The Fermi velocity of MgSiAs2 (R-3m) is to be brought to 6.4 ×10⁵ m/s, within 0.1 ×10⁵ m/s, by choosing the biaxial strain in the (0001) plane. The calculations use GPAW with PBE. Calculations can be done at 0, +1, +2 and +3 % and at no other setting.

The first run, at +1 %, gives 6.0 ×10⁵ m/s. With the value too low and the direction unknown after one run, the next run is at 0 %. It yields 6.4 ×10⁵ m/s. With this value the target of 6.4 ×10⁵ m/s is met, and no further run is needed.